Among 15 crystals of space group F-43m, we look for one whose density of states near the Fermi level equals 0.521 states/eV per atom to within 0.040 states/eV per atom. The density of states near the Fermi level is calculated with PBE in Elk 10.4.9, one candidate after another. Before these calculations were made, the crystal structures had been relaxed with a different method, PBEsol. The mean atomic mass of each candidate is known beforehand and is listed below.

| candidate | mean atomic mass (u) |
|---|---|
| Na2HgSn | 91.3 |
| GaAgPtRu | 118.4 |
| TiAgPdSi | 72.6 |
| Li2GaRh | 46.6 |
| TiAgPtRu | 113.0 |
| Li2AlPd | 36.8 |
| TaRhWMo | 140.9 |
| TiAlWMo | 88.7 |
| TiInAgPd | 94.2 |
| Li2AlRh | 35.9 |
| Li2GaPd | 47.5 |
| YMgScOs | 87.1 |
| TiAlRuW | 89.9 |
| Li2InRh | 57.9 |
| TiAlAgPd | 72.3 |

Within crystals of space group F-43m, earlier results show that a higher density of states near the Fermi level is mostly found together with a higher mean atomic mass, and we let this guide the choice.

Our first choice is TaRhWMo, for which we obtain 1.213 states/eV per atom. This is too high, so a crystal with a lower mean atomic mass is chosen next: YMgScOs, with a mean atomic mass of 87.1 u. It gives 0.678 states/eV per atom. If we draw a straight line through the last two results, the target falls at a mean atomic mass of roughly 71.3 u. The closest remaining candidate is TiAlAgPd, at 72.3 u, which yields 0.546 states/eV per atom. The calculation for TiAlAgPd gives 0.546 states/eV per atom, which meets the target, so the search ends after three runs.